The question was which of these 10 crystals of three elements reaches a minimum direct gap of 0.6 eV, give or take 0.1 eV. I worked through them one by one with PBEsol in VASP 6.6.1. I already had the formation energy of every candidate from previous calculations, listed below.

| candidate | structure | formation energy (eV/atom) |
|---|---|---|
| Ca2AsBr | P-6m2 | -1.4213 |
| BiSbTe3 | Pnma | -0.1244 |
| AlInAs2 | Pmn2_1 | -0.3049 |
| NbAlO4 | C2/c | -2.8955 |
| Mg3Ag2S4 | P-43m | -0.8752 |
| YAl5N6 | P3m1 | -1.4080 |
| TiMnO3 | R-3 | -2.4734 |
| RbNaF2 | R-3m | -2.6354 |
| Hf2SiN4 | Cc | -1.4965 |
| LaInSe3 | Pnma | -1.2335 |

Earlier results for crystals of three elements show that those with a higher formation energy mostly have a smaller minimum direct gap, so I used that to guide my choice.

1. The first candidate was Hf2SiN4. Its minimum direct gap is 2.4 eV.
2. That was too high. I tried AlInAs2 next, with a formation energy of -0.3049 eV/atom, which is higher, and found 0.6 eV.

That makes this the crystal I was after, matching 0.6 eV closely enough.